### Finding the pressure that gives SiS2 (2H-MoS2 type) its wanted volume per atom

This search asks at which pressure SiS2 (2H-MoS2 type) reaches a volume per atom of 15.15 Å³, within 0.30 Å³. The unnamed code with PBEsol supplies the values. Only the settings -2, -1, 0, 1.8, 4.2, 9, 18, 30, 45 and 60 GPa are available for a run, and the search stays within them.

The first run, at 0 GPa, gives 16.51 Å³. The current result is too high. Since pressure lowers the volume per atom, the next run moves to 9 GPa, which gives 14.63 Å³. A linear estimate from the last two runs puts the target near 6.5 GPa. We run the nearest available setting, 4.2 GPa, and obtain 15.36 Å³. With this value inside the tolerance, no further run is needed.

All runs from the steps above appear in the table below, in the sequence in which they take place.

```
pressure (GPa)  volume per atom (Å³)
0                              16.51
9                              14.63
4.2                            15.36
```